Which of 10 crystals of four elements has a Debye temperature of 321 K, within 10 K? We calculate the Debye temperature candidate by candidate with PET-OMat-S in UPET. Earlier calculations give the mean nearest-neighbour distance for every candidate, as the following table shows.

```
candidate	mean nearest-neighbour distance (Å)
PdPt2IrSi4 (Pm)	2.424
Si2Ge3SnN8 (Imm2)	1.929
Al3Co4SiGe4 (I-42m)	2.409
Cd4Hg2SeS5 (P3m1)	2.585
SrYbMg4Sb4 (P2/m)	2.932
Co3PdSi3Ge (R3)	2.356
GaIn2Sb2As (Imm2)	2.658
LuY3Ni4Sb4 (P-43m)	2.731
ZrZnCu2Se4 (Aem2)	2.434
CoNiIrSi6 (I4mm)	2.350
```

Among crystals of four elements, a larger mean nearest-neighbour distance has mostly gone together with a lower Debye temperature in earlier results, and the search makes use of this.

For Al3Co4SiGe4, the first candidate, we obtain a Debye temperature of 366 K.

Too high. Next comes ZrZnCu2Se4, with a larger mean nearest-neighbour distance of 2.434 Å. We obtain 178 K.

Too low. Next comes PdPt2IrSi4, with a smaller mean nearest-neighbour distance of 2.424 Å. We obtain 365 K.

The search ends here without a match. The results so far and the search rule place the wanted mean nearest-neighbour distance between 2.424 Å and 2.434 Å, but none of the untried candidates falls in that range. The closest value comes from PdPt2IrSi4, at 365 K.